Objective: identify which of 12 films that contain tantalum has a density of states near the Fermi level of 0.487 states/eV per atom, within 0.030 states/eV per atom. The density of states near the Fermi level is calculated with LDA in GPAW, one candidate at a time.

Mean nearest-neighbour distance for each candidate, from earlier calculations:

| candidate | crystal structure | film | mean nearest-neighbour distance (Å) |
|---|---|---|---|
| TiTaAl4(010) | Amm2 | 5.8 Å | 2.7120 |
| TaNbWC3(110) | I4mm | 6.6 Å | 2.1036 |
| YTa(001) | – | 10 Å, Ta at the surface | 3.0426 |
| TiTaSi2Ge2(110) | F222 | 6.3 Å | 2.4501 |
| TaNb2W3(100) | – | 10 Å, Ta at the surface | 2.6681 |
| TiTaGe2(010) | Amm2 | 4.5 Å | 2.5679 |
| TaSiGe(010) | Fdd2 | 6.5 Å | 2.6027 |
| TaSi2(0001) | P6_222 | 6.5 Å | 2.5729 |
| TaW3Si3Ge2(100) | – | 12 Å, Ta at the surface | 2.5299 |
| TaN(11-20) | WC type | 8.7 Å | 2.1261 |
| TiTaSi2(010) | Cmmm | 11.1 Å | 2.5501 |
| TaVF(010) | Cm | 6.1 Å | 2.0840 |

For films that contain tantalum, earlier results show that those with a larger mean nearest-neighbour distance mostly have a higher density of states near the Fermi level. The next candidate is chosen on this basis.

The search starts with TiTaSi2Ge2(110), which gives 0.563 states/eV per atom. To bring the value down, a crystal with a smaller mean nearest-neighbour distance is taken: TaN(11-20), at 2.1261 Å. Its result is 0.511 states/eV per atom. This crystal meets the target of 0.487 states/eV per atom within tolerance. The search ends after two runs.